### Which of the crystals that contain gallium reaches a target band gap

To identify which of 14 crystals that contain gallium has a band gap of 2.128 eV within 0.100 eV, we calculate the candidates one at a time with PBEsol+D3(BJ) in SIESTA. The structures come from a prior relaxation with PBEsol.

Each candidate's mean atomic mass, known in advance, appears in the table below.

```
candidate	structure	mean atomic mass (u)
Ga3As2P	Pmn2_1	65.0
AlGaIn2N4	Cm	47.8
Ga6SbAs5	P3m1	76.2
AlGa5N6	P3m1	38.3
GaIn2P3	I-4m2	65.4
Ga2BP3	Imm2	40.5
AlGaIn2O6	R3	42.2
AlGaO3	R3c	28.9
Ga2AsP	R3m	61.3
AlGaO3	C2/m	28.9
AlGa2In3As6	P1	80.0
Ga3AsP2	Cm	57.7
Al2GaSbP2	I-4m2	51.2
Al2GaAs3	Cc	58.1
```

For crystals that contain gallium, earlier results link a higher mean atomic mass to a smaller band gap in most cases, which directs the search. Starting with AlGaO3 (R3c), we find a band gap of 3.823 eV. To bring the value down, we select Al2GaSbP2, whose mean atomic mass of 51.2 u is higher, and obtain 0.913 eV. The straight line through the last two results meets the target at a mean atomic mass of about 41.9 u, so AlGaIn2O6, with 42.2 u, comes next. It gives 2.098 eV. This crystal meets the requirement, and no further candidates need checking.